Looking through crystals that contain ruthenium to match a required density of states near the Fermi level

The question was which of 12 crystals that contain ruthenium would reach a density of states near the Fermi level of 1.1 states/eV per atom, to within 0.1 states/eV per atom. To answer it, the density of states near the Fermi level was calculated for one candidate after another with LDA, using SIESTA. Before these calculations, all structures had been relaxed with PBE.

The known mean atomic mass of the candidates is listed in the next table.

```
candidate           mean atomic mass (u)
SrCaRu2O6 (I-42m)                   42.6
Sr2RuO4 (I4/mmm)                    48.6
MnCo2RuGe2 (P-3m1)                  69.9
TaCo2Ru (P4/mmm)                   100.0
CoIrRu2 (I4/mmm)                   113.3
NiPtRu2 (Cmmm)                     114.0
IrRu3 (R-3m)                       123.9
Co2Cu4PtRu (P4mm)                   83.5
Sr2ZrRuO6 (I4/m)                    46.4
GaRu (CsCl type)                    85.4
Al2RuB6 (R-3m)                      24.4
MnCo2RuSi2 (P-3m1)                  55.0
```

Among crystals that contain ruthenium, a higher mean atomic mass had mostly come with a higher density of states near the Fermi level in earlier results, so this trend was followed when picking candidates.

The first candidate was Sr2ZrRuO6, with a calculated density of states near the Fermi level of 0.3 states/eV per atom. Because the result was too low, the search turned to a higher mean atomic mass. CoIrRu2, with a mean atomic mass of 113.3 u, gave 1.3 states/eV per atom. The last two results, joined by a straight line, pointed to a mean atomic mass of about 99.9 u. The next candidate was therefore TaCo2Ru, with 100.0 u, and it gave 1.1 states/eV per atom. The result was within the tolerance, so this crystal was the one looked for.